Among 11 crystals that contain palladium, we look for a product of resistivity and mean free path of 6.64 ×10⁻¹⁶ Ω m² with a tolerance of 0.30 ×10⁻¹⁶ Ω m². The product of resistivity and mean free path of each candidate is calculated with PBE in VASP, one at a time.

Earlier calculations give the volume per atom of each candidate, as listed below.

| candidate | structure | volume per atom (Å³) |
|---|---|---|
| LiPd2Sb | Heusler | 16.145 |
| Fe2PdPt | P4mm | 13.890 |
| CoPd3 | Cu3Au type | 14.415 |
| PdBi | NiAs type | 23.260 |
| ZrPdRuSi2 | I-4m2 | 15.715 |
| MnPd | NiAs type | 15.311 |
| CoNiPd | P3m1 | 12.591 |
| InPd | CsCl type | 18.059 |
| PdPt3 | Cu3Au type | 15.493 |
| BaPd2As2 | I4/mmm | 21.922 |
| Ag2PdSn | Heusler | 18.416 |

To decide which candidate to try, we use what is known about crystals that contain palladium. Earlier results show that those with a larger volume per atom mostly have a larger product of resistivity and mean free path. Candidate 1 is Ag2PdSn, with a calculated product of resistivity and mean free path of 10.62 ×10⁻¹⁶ Ω m². This is too high, so the next candidate should have a smaller volume per atom. We take CoPd3, whose volume per atom is 14.415 Å³. It gives 6.54 ×10⁻¹⁶ Ω m². This result is within the tolerance, so this is the crystal being sought.